The goal is a Fermi velocity of 4.9 ×10⁵ m/s for LaHg2 (P6/mmm), give or take 0.1 ×10⁵ m/s. The question is what biaxial strain in the (0001) plane gets there. We use PBEsol calculations in Quantum ESPRESSO 7.5 to find out. Runs were possible at a fixed set of settings only. These were -3, -2, -1 and 0 %.

A first calculation at 0 % gives 5.6 ×10⁵ m/s.

The search began at an extreme setting. The result came out too high. Only settings on one side can bring it down, so −2 % is next. The new value is 5.2 ×10⁵ m/s.

Draw a straight line through the last two points. It reaches the target near −3.5 %. At −3 %, the nearest option, the result is 4.8 ×10⁵ m/s.

The value is within the tolerance. No further runs are needed.

Below is a list of every run, from first to last.

```
strain (%)  mean Fermi velocity (×10⁵ m/s)
0                                      5.6
−2                                     5.2
−3                                     4.8
```